We want to find the strain along [010] under uniaxial stress at which Li3FeN2 (Ibam) has a volume per atom of 9.09 Å³, with a tolerance of 0.01 Å³. To do this, we run PET-OMat-S calculations in UPET 0.3.1 at several settings. Only a fixed set of settings is available for the runs, namely -1, -0.5, 0, +0.5 and +1 %.

The first run, at 0 %, gives 9.06 Å³. The result so far is too low. Since stretching a crystal usually gives it more volume, the next setting should lie on the side that corrects this, so we ran +1 %, which gave 9.13 Å³.

A straight line through the last two runs reaches the target at about +0.43 %. The nearest available setting is +0.5 %, which gives 9.09 Å³. The value is within the tolerance, which completes the search after three runs.